Out of 12 crystals of space group C2/m that contain aluminium, one is sought whose formation energy equals -0.36 eV/atom within 0.07 eV/atom. The formation energy is computed candidate by candidate with PET-OMAD-S in UPET 0.3.1.

The table below lists the volume per atom for each candidate. These values come from earlier calculations.

| candidate | volume per atom (Å³) |
|---|---|
| Al5Ga2 | 16.4 |
| YSc2AlN4 | 11.3 |
| Al5In2 | 19.3 |
| AlCu | 13.6 |
| Mg2Al5 | 17.7 |
| RbYAl8 | 21.3 |
| Al6CuRu2 | 13.8 |
| Sc4Al3N7 | 10.0 |
| AlIn2N3 | 11.3 |
| TiNbAl6 | 15.6 |
| Al5Tl2 | 20.7 |
| Al5Ga | 16.3 |

Earlier results for crystals of space group C2/m that contain aluminium show that a larger volume per atom mostly goes with a higher formation energy. This trend guides the choice of candidates.

Al6CuRu2 is calculated first. The result is -0.45 eV/atom. Since the result is too low, a candidate with a larger volume per atom is chosen. TiNbAl6 has a volume per atom of 15.6 Å³ and gives -0.41 eV/atom. This crystal is therefore the one sought, and the search ends.